Goal: a transverse speed of sound of 3.960 km/s, within 0.050 km/s, among 8 crystals of space group P1 that contain sulfur. Candidates are calculated singly with PET-OMat-S in UPET. The following table gives the known mean atomic mass for every candidate.

| candidate | mean atomic mass (u) |
|---|---|
| Ag4SiGeS6 | 60.38 |
| AlGaIn2Se3S3 | 65.94 |
| MgZnCd2Te2S2 | 79.23 |
| CdAg2HgAs2S6 | 72.58 |
| Hg4TeSeS2 | 134.13 |
| Hf2Sn2Te3Se4S | 110.43 |
| Fe4SbAs3S4 | 58.18 |
| Li2AlInSeS3 | 41.35 |

Earlier results hold a useful trend for crystals of space group P1 that contain sulfur. Their transverse speeds of sound mostly fall as their mean atomic masses rise, so a higher mean atomic mass points to a lower transverse speed of sound, and this guides the choice. The first candidate is Hg4TeSeS2, with a transverse speed of sound of 1.360 km/s. Too low, so we move to a lower mean atomic mass. For Fe4SbAs3S4, with 58.18 u, the result is 3.953 km/s. The match is within the tolerance, so the search over crystals is complete.